Screening of films that contain iron for a target net spin moment per atom

The task is to find, among 15 films that contain iron, one whose net spin moment per atom equals 2.207 μB within 0.080 μB. Each candidate is calculated in turn with GPAW at the PBE level.

In the following table, the density of states near the Fermi level known from earlier calculations is shown for each candidate.

```
candidate       crystal structure                     film  DOS within 0.2 eV of the Fermi level (states/eV per atom)
Fe3Si(110)                  Fm-3m                    7.9 Å                                                       0.93
Fe2CoNiB2(110)               Fmm2                    7.2 Å                                                       0.78
TaFeN2(11-20)               P-6m2                    7.4 Å                                                       0.56
FeSi2(111)               fluorite                   15.6 Å                                                       0.88
FeCoB2(100)                Pmn2_1                    4.5 Å                                                       0.66
Fe3Sb4P2(010)                   –   10 Å, P at the surface                                                       0.64
KFe2As2(101)               I4/mmm                    7.2 Å                                                       0.69
VFeB2(010)                   Amm2                    4.5 Å                                                       1.05
Fe3Pd2Pt(110)              P4/mmm                    3.8 Å                                                       1.03
ZnFeCo2(110)               P4/mmm                    4.0 Å                                                       0.91
MnFeNi2(110)                 Pmmm                    6.3 Å                                                       0.88
FeNi3B2(110)                 Fmm2                    5.4 Å                                                       0.86
Fe3Pt(111)             Cu3Au type                    8.6 Å                                                       1.21
Fe3Ni(111)             Cu3Au type                    4.1 Å                                                       1.15
FeMo2As3(001)                   –  10 Å, Fe at the surface                                                       0.80
```

The choice is guided by earlier results for films that contain iron, in which the net spin moment per atom is mostly larger where the density of states near the Fermi level is higher.

A first calculation is made for FeMo2As3(001), giving 0.405 μB.

The value falls short of the target. Next, Fe3Pt(111) is chosen for its higher density of states near the Fermi level (1.21 states/eV per atom), and 2.206 μB is obtained.

This crystal is accordingly taken as the one that was looked for, and no further crystals are examined.